# Matching a specified minimum direct gap among crystals of space group Cmcm that contain oxygen

Among 10 crystals of space group Cmcm that contain oxygen, a crystal with a minimum direct gap of 3.744 eV (tolerance 0.100 eV) is sought. Each candidate is calculated separately with PBE in GPAW. The crystal structures were relaxed beforehand with PBEsol.

For guidance, the previously known mean atomic mass of each candidate is listed.

\begin{tabular}{lr}
\hline
candidate & mean atomic mass (u) \\
\hline
MgZr2O5 & 35.84 \\
NaNbO3 & 32.78 \\
Al2O3 & 20.39 \\
Li4SiO4 & 13.32 \\
Li4GeO4 & 18.27 \\
MgSn2O5 & 42.71 \\
CsCuO2 & 57.11 \\
PbBiClO2 & 96.73 \\
MgTi2O5 & 25.00 \\
Li4PbO4 & 33.22 \\
\hline
\end{tabular}

For crystals of space group Cmcm that contain oxygen, earlier results indicate that mean atomic mass and minimum direct gap mostly move in opposite directions: a higher mean atomic mass goes with a smaller minimum direct gap. This relation is used to select candidates.

Starting with Li4PbO4, the calculation yields a minimum direct gap of 1.568 eV. Below target. Selecting a lower mean atomic mass: Li4SiO4, mean atomic mass 13.32 u, result 5.495 eV. From a linear estimate, the target corresponds to a mean atomic mass near 22.19 u. Al2O3, with 20.39 u, is the nearest remaining choice and gives 4.553 eV. Joining the last two results by a straight line gives a mean atomic mass of about 26.46 u for the target. The closest candidate left is MgTi2O5, at 25.00 u, which yields 2.903 eV. The search ends here without a candidate. According to the rule that guided it and the values computed so far, the wanted crystal would have a mean atomic mass from 20.39 u to 25.00 u, and none of the candidates not yet computed lies in that interval. Of the crystals computed, Al2O3 came closest, at 4.553 eV.